This section identifies which of 10 crystals of space group Cm has a band gap of 1.412 eV, within 0.090 eV. The band gap is calculated for one candidate at a time with LDA in GPAW 26.7.0. Before these calculations, the structures had been relaxed using PBEsol. The table below lists the candidates together with their known mean atomic mass.

```
candidate  mean atomic mass (u)
Al3InN4                    31.5
Al3GaP4                    34.3
Ga2In3N5                   55.4
Ni3Sn2Sb2                  93.9
LuAlGa2O6                  43.7
MgVAsO6                    27.4
AlGa2As3                   65.2
LaScTi2O6                  37.6
AlGaIn2N4                  47.8
GaAl3As4                   56.3
```

Earlier calculations on crystals of space group Cm indicate that mean atomic mass and band gap mostly move in opposite directions: a higher mean atomic mass usually accompanies a smaller band gap. The candidates are chosen accordingly.

Calculated first, Al3InN4 has a band gap of 2.284 eV. Since the result is too high, AlGaIn2N4 is chosen next for its higher mean atomic mass (47.8 u). Its calculation yields 0.583 eV. By a linear estimate, the target corresponds to a mean atomic mass of about 39.9 u. LaScTi2O6, whose mean atomic mass of 37.6 u is nearest among the remaining candidates, yields 0.000 eV. Against the expected trend, LaScTi2O6 gives a result further from the target. The mean atomic mass is evidently not the only factor, and the search goes on. A result below the target calls for a crystal with a lower mean atomic mass. The next candidate, Al3GaP4 (34.3 u), gives 1.464 eV. Al3GaP4 meets the target with 1.464 eV, after four runs.